# Selecting a candidate by minimum direct gap from crystals that contain potassium

This memo reports a search among 9 crystals that contain potassium for one with a minimum direct gap of 6.872 eV, to within 0.200 eV. Candidates are calculated one after another with r2SCAN+D3(BJ) using VASP. Before these calculations, all structures were relaxed using PBEsol. The mean atomic mass of every candidate is already known and is listed below.

| candidate | mean atomic mass (u) |
|---|---|
| K4CdP2 (R-3m) | 47 |
| KAg2SbTe4 (I-42m) | 111 |
| KSbO3 (Fd-3m) | 42 |
| KMg2BO3F2 (R32) | 21 |
| K2Na2I2O (I4/mmm) | 56 |
| K5Br2Cl3 (Immm) | 46 |
| KLaF4 (P-6m2) | 42 |
| KSbO3 (Pnma) | 42 |
| KBe2BO3F2 (R32) | 17 |

As earlier results for crystals that contain potassium show, a higher mean atomic mass usually means a smaller minimum direct gap. Candidates are chosen with this in mind. A first calculation for K5Br2Cl3 returns 5.322 eV. With the result too low, the search moves to KMg2BO3F2, whose mean atomic mass is 21 u, a lower value. It yields 5.449 eV. That is too low, so a crystal with a lower mean atomic mass is next: KBe2BO3F2, with a mean atomic mass of 17 u. It gives 6.867 eV. Since this crystal fits, the search stops after three runs.